## Searching crystals that contain copper for a target Drude plasma energy

The search is for a crystal among 14 crystals that contain copper whose Drude plasma energy is 9.7 eV, within 0.2 eV. Candidates are calculated one at a time with PBE in Quantum ESPRESSO.

Earlier calculations give the Fermi velocity of each candidate, as listed below.

| candidate | structure | mean Fermi velocity (×10⁵ m/s) |
|---|---|---|
| CuAu3 | Cu3Au type | 9.01 |
| Cu3Pt | Cu3Au type | 5.19 |
| AlCu | P4/mmm | 9.43 |
| CaCuS2 | P4/mmm | 6.79 |
| Al2Cu | Immm | 10.79 |
| Al3Cu | R-3m | 10.17 |
| Ti2AlCu | P3m1 | 2.58 |
| CuPt | P4/mmm | 4.07 |
| ScCu2 | I4/mmm | 4.96 |
| TiTaCu2 | Heusler | 1.96 |
| CoCu | WC type | 3.23 |
| CuPd | CsCl type | 3.72 |
| V2AlCu | P3m1 | 2.30 |
| ScCu | CsCl type | 4.82 |

Among crystals that contain copper, a higher Fermi velocity has mostly gone together with a higher Drude plasma energy in earlier results, and the choice of candidates follows this trend. AlCu is taken first, with a result of 8.4 eV. The value falls short of the target, so the search moves to a higher Fermi velocity, taking Al2Cu (10.79 ×10⁵ m/s). Its result is 9.7 eV. This crystal is therefore the one sought, and the search ends.